Target Fermi velocity: a search among crystals that contain palladium

Among 10 crystals that contain palladium, we look for one whose Fermi velocity lies within 0.30 ×10⁵ m/s of 5.27 ×10⁵ m/s. The calculations use Quantum ESPRESSO 7.5 at the LDA level, one candidate at a time. Before these calculations, all structures had been relaxed with r2SCAN. The mean atomic mass of each candidate is already known and is listed below.

\begin{tabular}{lrr}
\hline
candidate & structure & mean atomic mass (u) \\
\hline
FeNiPdPt & P2/m & 104.01 \\
Pd2Mo & Immm & 102.93 \\
TiPd2 & Immm & 86.90 \\
NbPd2 & Immm & 101.92 \\
PdTe & rock salt & 117.01 \\
PdTe & NiAs type & 117.01 \\
Au3Pd & Pmm2 & 174.33 \\
FePdTe2 & P-3m1 & 104.37 \\
TaPd2 & Immm & 131.26 \\
In2Pd & I4/mmm & 112.02 \\
\hline
\end{tabular}

In earlier results for crystals that contain palladium, crystals whose mean atomic mass is higher mostly have a Fermi velocity that is higher as well. This trend steers the search. For the first candidate, FePdTe2, the result is 2.60 ×10⁵ m/s. The result lies below the target. We therefore move to a higher mean atomic mass and try TaPd2 (131.26 u), which gives 5.11 ×10⁵ m/s. This crystal meets the target of 5.27 ×10⁵ m/s, which concludes the search after two runs.